At which pressure does the lattice parameter c of Zn4Te2SeS (Amm2) come to 11.37 Å, within 0.02 Å? Calculations with Stillinger-Weber in LAMMPS answer the question. Runs exist only at the following settings: 0, 2, 4 and 6 GPa.

Starting at 0 GPa, the calculation gives 11.77 Å. The value so far is too high. Since pressure usually shortens the lattice parameters, the search moves to 2 GPa, which gives 11.64 Å.

A linear estimate from the last two runs puts the target near 6.2 GPa. We run at 6 GPa, the closest setting available, and obtain 11.38 Å. The target, 11.37 Å, is reached within the tolerance, and the search stops.